### Transverse speed of sound across a set of crystals of three elements

Using PBEsol in VASP, the transverse speed of sound of 10 crystals of three elements is calculated one candidate at a time until one lies within 0.1 km/s of 2.0 km/s. The table below lists the volume per atom of each candidate from earlier calculations.

```
candidate         volume per atom (Å³)
Nb3VC4 (Pm-3m)                    10.5
YPd2Si2 (I4/mmm)                  16.6
Mg3Te2Se (I-4m2)                  30.8
PtSnTe4 (P2/m)                    26.9
ZnCdTe2 (R3m)                     31.0
NaSnAs (P6_3mc)                   27.0
Rb4HCl3 (P4/mmm)                  33.6
SrMgS2 (R-3m)                     21.7
SrSnTe2 (P4/mmm)                  33.9
CsAuBr3 (I4/mmm)                  32.9
```

Since earlier results for crystals of three elements mostly pair a larger volume per atom with a lower transverse speed of sound, the candidates are chosen accordingly.

Starting with CsAuBr3, the result is 1.1 km/s.

This lies below the target. With its smaller volume per atom of 27.0 Å³, NaSnAs is calculated next and gives 2.0 km/s.

This crystal meets the target of 2.0 km/s within the tolerance, and the search stops.